Which of the films with (010) faces had the wanted surface energy

Which of 12 films with (010) faces had a surface energy of 3.0 J/m², within 0.1 J/m²? The surface energy was calculated for one candidate at a time with PET-OMat-S in UPET.

Previous calculations supplied the starting point, namely the mean nearest-neighbour distance of each candidate, listed here.

| candidate | crystal structure | film | mean nearest-neighbour distance (Å) |
|---|---|---|---|
| ZrHf4N5(010) | Immm | 6.8 Å | 2.2272 |
| W2MoSi4Ge2(010) | C2/m | 4.6 Å | 2.5351 |
| PtSi(010) | Pnma | 7.3 Å | 2.3947 |
| CoNiRu(010) | Imm2 | 8.8 Å | 2.4766 |
| FeCoB2(010) | P2_1/m | 7.5 Å | 1.9348 |
| AlIn4As5(010) | Cm | 4.3 Å | 2.5540 |
| Ta4VC5(010) | Immm | 8.8 Å | 2.1310 |
| K2TaAgS4(010) | Fddd | 13.5 Å | 2.5588 |
| Sb2Te2Se(010) | Pm | 10.5 Å | 2.8008 |
| Sr3P4(010) | Fdd2 | 8.6 Å | 2.5863 |
| In4SbAsP2(010) | Cm | 10.7 Å | 2.6179 |
| Pb2O3(010) | P2_1/c | 5.8 Å | 2.1501 |

For films with (010) faces, earlier results suggested that a larger mean nearest-neighbour distance usually meant a lower surface energy, so the search followed that lead.

Pb2O3(010) was calculated first. Its surface energy came to 0.4 J/m². That was too low, so the next candidate had a smaller mean nearest-neighbour distance: FeCoB2(010), with 1.9348 Å. It gave 3.0 J/m². With that result, the search had found its crystal after two runs.